Tuning the mean nearest-neighbour distance of LiFePO4 (Pnma) by biaxial strain in the (100) plane

To establish the biaxial strain in the (100) plane that gives LiFePO4 (Pnma) a mean nearest-neighbour distance of 1.7146 Å, within 0.0007 Å, a series of PBE calculations is run in VASP 6.6.1. Calculations are available only at -0.8, 0, +0.8 and +1.6 %.

Starting at 0 %, the calculation gives 1.7046 Å.

Because stretching a crystal usually moves its atoms apart, a value that is too low points to +0.8 % as the next setting. This run gives 1.7096 Å.

A straight line through the last two runs reaches the target at about +1.60 %. The nearest available setting lies at +1.6 %, where the result is 1.7147 Å.

This satisfies the tolerance. The search therefore ends, having required three runs in total.